## Target mean nearest-neighbour distance for ZrTaC2 (Pmm2): a search over the biaxial strain in the (001) plane

I looked for the biaxial strain in the (001) plane at which the mean nearest-neighbour distance of ZrTaC2 (Pmm2) reaches 2.255 Å, within 0.001 Å, by calculating it with SevenNet-l3i5 in SevenNet. Only -2.25, -1.5, -0.75 and 0 % can be used as settings.

I started at 0 %, which gives 2.263 Å. At this point the result was too high. It is known that stretching a crystal usually moves its atoms apart, so the next run used -0.75 % and gave 2.255 Å. The value is within the tolerance, so the search was complete after two runs.